I looked for the biaxial strain in the (001) plane that brings the mean nearest-neighbour distance of Sc5AlN6 (C2/m) to 2.2120 Å, within 0.0020 Å, using SevenNet-l3i5 in SevenNet 0.13.0 and trying one setting after another. Bear in mind that the calculations can be set up at -2, -1, 0, +1 and +2 % and at no other settings.

The first setting was 0 %, with a result of 2.1912 Å. The value so far was too low, and since stretching a crystal usually moves its atoms apart, the next setting had to lie on the side that corrects this. I chose +1 %, which gave 2.2069 Å. The change was in the right direction, only too small, so I moved further to +2 %. That gave 2.2189 Å. The search ended without a match. The target of 2.2120 Å lies between the results for the neighbouring settings +1 % and +2 %, but neither comes within the tolerance. +1 % is the closer one, giving 2.2069 Å. Interpolating linearly between the two, the target would be reached at about +1.4 %.

To keep things in one place, I have collected all of those runs below, in the order they were made.

| strain (%) | mean nearest-neighbour distance (Å) |
|---|---|
| 0 | 2.1912 |
| 1 | 2.2069 |
| 2 | 2.2189 |